For Al2O3 (R-3c), the aim is to locate the biaxial strain in the (0001) plane at which the density equals 3.67 g/cm³ within 0.01 g/cm³. The runs below were done with RPBE in GPAW 26.7.0. For this question the available runs cover -0.75, 0, +0.75 and +1.5 % only.

The first run, at 0 %, gives 3.75 g/cm³. So far the result is too high. It is known that stretching a crystal usually lowers its density, so +0.75 % is the natural next step, and it gives 3.71 g/cm³. Taking a straight line through the previous two runs, the target falls at about +1.50 %, and the closest setting that can be used, +1.5 %, produces 3.66 g/cm³. The result lies within the allowed deviation from the target, so the search ends after three runs.